Determination of the share of Co replaced by Mn required for a target lattice parameter c in LaCo2Ge (R-3m)

The lattice parameter c of LaCo2Ge (R-3m) was calculated with the unnamed plane-wave code at the LDA level for several values of the share of Co replaced by Mn, until a value of 14.30 Å was reached within 0.04 Å. The search is limited to the values 0, 37.5, 50, 87.5 and 100 %, at which calculations can be performed.

The search was started at 100 %, where 15.06 Å was found. The first run sat at the edge of the available settings and exceeded the target. The search therefore moved inward to 87.5 %, where the result was 14.99 Å. The result moved toward the target without reaching it. A run at 37.5 %, further in the same direction, gave 14.60 Å. A further step in the same direction was taken to 0 %, because the previous one had fallen short. This gave 14.28 Å. The target of 14.30 Å is thus met within the tolerance, and the search was concluded after four runs. Exactly 14.30 Å would be reached at approximately 2.3 %, as estimated by interpolation between the runs.